Tuning the density of states near the Fermi level of Ni (fcc) by thickness of a film with (111) faces

Calculations with PBE in VASP 6.6.1 are used to find the thickness of a film with (111) faces at which Ni (fcc) attains a density of states near the Fermi level of 1.89 states/eV per atom, to within 0.01 states/eV per atom. Runs can be carried out at 4.1, 6.1, 8.1 and 10.2 Å, and at no other setting.

At 4.1 Å, the initial run gives 1.93 states/eV per atom. The value from the first run, made at the end of the available range, is too high. The search accordingly moves to the settings that remain on one side, beginning with 8.1 Å, which gives 1.81 states/eV per atom.

The target falls between the values obtained at 4.1 Å and 8.1 Å. A run at 6.1 Å, which lies between these settings, yields 1.90 states/eV per atom. This value lies within the tolerance of the target, so the search stops here.